## Tuning the volume per atom of BN (wurtzite) by biaxial strain in the (10-10) plane

For BN (wurtzite), I need the biaxial strain in the (10-10) plane that brings the volume per atom to 5.99 Å³, within 0.01 Å³. The runs use PBEsol in VASP 6.6.1. My choice is limited to 0, +0.5, +1 and +1.5 %.

At 0 % the result is 5.89 Å³.

I need to correct a value that is too low. Given that stretching a crystal usually gives it more volume, the setting to try is +1 %. It yields 5.99 Å³. This is close enough to 5.99 Å³. The search ends after two runs.